We want to find the pressure at which CsPbI3 (cubic perovskite) has a band gap of 1.163 eV, give or take 0.030 eV. To do so, we run calculations with PBE in Quantum ESPRESSO. It helps to keep in mind that the calculations cover just 0, 1, 2, 3 and 4 GPa, and nothing beyond these settings.

The search opens at 0 GPa, with a result of 1.481 eV. The first run already used a setting at one end of the available range, and its result came out too high. That leaves only settings on one side to try, so the next run uses 1 GPa. It gives 1.305 eV. A straight line through the last two runs reaches the target at about 1.8 GPa. The nearest available setting is 2 GPa, which gives 1.142 eV. That result lies within the tolerance, and the search ends here, after three runs.